The question is which of 9 crystals of space group C2/m that contain silicon has a bulk modulus of 203.2 GPa, within 5.0 GPa. The bulk modulus is calculated with r2SCAN in the unnamed code, for one candidate at a time.

Below, the volume per atom of each candidate is given. All values stem from earlier calculations.

| candidate | volume per atom (Å³) |
|---|---|
| Si5Ge | 20.6 |
| TaWSi4 | 13.9 |
| SiGe | 21.3 |
| SiSn | 27.0 |
| NbWSi4 | 14.0 |
| Si3Ge | 20.7 |
| Si3Sn | 23.3 |
| SiC | 10.8 |
| Si3GeO8 | 8.2 |

For crystals of space group C2/m that contain silicon, a larger volume per atom mostly goes with a lower bulk modulus. The search uses this as a guide.

The first calculation is for Si3Ge. Its bulk modulus is 90.9 GPa. This lies below the target. A crystal with a smaller volume per atom is tried next: SiC, at 10.8 Å³. The result is 200.6 GPa. The value is close enough to 203.2 GPa. This crystal is therefore the answer.